### Which of the crystals of space group P3m1 has the required maximum zone-centre phonon frequency without LO shift?

Worked exercise: from a list of 12 crystals of space group P3m1, identify one with a maximum zone-centre phonon frequency without LO shift of 337.79 cm⁻¹, give or take 10.00 cm⁻¹. The calculations use SevenNet-0+D3(BJ) in SevenNet and are done one by one.

Earlier calculations have provided the mean nearest-neighbour distance for every candidate. These are collected in the following table.

| candidate | mean nearest-neighbour distance (Å) |
|---|---|
| CdHg2S3 | 2.5529 |
| LaLuY2O6 | 2.2946 |
| In8TeSe4S3 | 2.6366 |
| CaInAs | 2.8322 |
| CdHgTeS | 2.6166 |
| CdHg2Te3 | 2.8310 |
| Al3SbAs2 | 2.4899 |
| AlInAsP | 2.4283 |
| Bi2TeSe | 3.0190 |
| Ga3InTe4 | 2.6201 |
| Al4TeSeS2 | 2.4282 |
| CdHg2Se3 | 2.6668 |

Among crystals of space group P3m1, a larger mean nearest-neighbour distance has mostly gone with a lower maximum zone-centre phonon frequency without LO shift in earlier results, and this guides which candidate to try.

The first candidate is CaInAs, whose maximum zone-centre phonon frequency without LO shift comes out at 179.28 cm⁻¹.

Since the value is too low, we choose CdHg2S3, with a smaller mean nearest-neighbour distance of 2.5529 Å, and obtain 280.59 cm⁻¹.

A straight line through the last two results puts the target at a mean nearest-neighbour distance of about 2.3952 Å. Of the candidates left, Al4TeSeS2 (2.4282 Å) comes nearest, and it gives 456.57 cm⁻¹.

A linear estimate from the last two results points to a mean nearest-neighbour distance of roughly 2.5124 Å. Among those not yet tried, Al3SbAs2 lies nearest with 2.4899 Å, and we obtain 341.75 cm⁻¹.

This is the crystal that meets the target of 337.79 cm⁻¹, and we stop after four runs.